Which of 12 crystals of four elements has an elastic constant C11 of 92.7 GPa, within 10.0 GPa? To answer this, the elastic constant C11 was calculated for one candidate at a time with PET-OMat-S in UPET.

For reference, the table below lists the mean nearest-neighbour distance of all candidates, taken from earlier calculations.

```
candidate   structure  mean nearest-neighbour distance (Å)
YCoAgB2         I-4m2                                2.190
Rb2HfCdSe4      P-6m2                                2.780
Al4GaInAs6       P3m1                                2.493
CoNi2Cu4Pt       P4mm                                2.471
Hf8Al4CN3       P-3m1                                2.426
Zr2TiMoN4        P3m1                                2.234
B7Sb2As2P3        R3m                                2.045
Na2CaIN        P4/mmm                                2.629
Hf4AlGeC2       P-6m2                                2.440
HgPbSeS          P3m1                                2.719
Nb4V2C3N3        P3m1                                2.156
HfTaAl3C4       P-6m2                                2.080
```

The choice of candidates was guided by earlier results for crystals of four elements, in which those with a larger mean nearest-neighbour distance mostly show a lower elastic constant C11. To begin, Zr2TiMoN4 is taken, giving an elastic constant C11 of 405.7 GPa. Too high. A crystal with a larger mean nearest-neighbour distance is chosen, Rb2HfCdSe4 (2.780 Å), and gives 36.6 GPa. The linear estimate based on the last two results is a mean nearest-neighbour distance of about 2.697 Å. Of the candidates not yet calculated, HgPbSeS (2.719 Å) lies nearest and yields 43.3 GPa. Below target. Next is Na2CaIN, chosen for its smaller mean nearest-neighbour distance (2.629 Å), with the result 50.7 GPa. Since the value falls short, a candidate with a smaller mean nearest-neighbour distance comes next. That is Al4GaInAs6 (2.493 Å), which gives 115.6 GPa. At the end of the search, no candidate matched. The results so far, combined with the rule that guided the selection, narrow the expected mean nearest-neighbour distance to values between 2.493 Å and 2.629 Å. No candidate left untried falls within these bounds. The closest result, 115.6 GPa, was obtained for Al4GaInAs6 over five runs in total.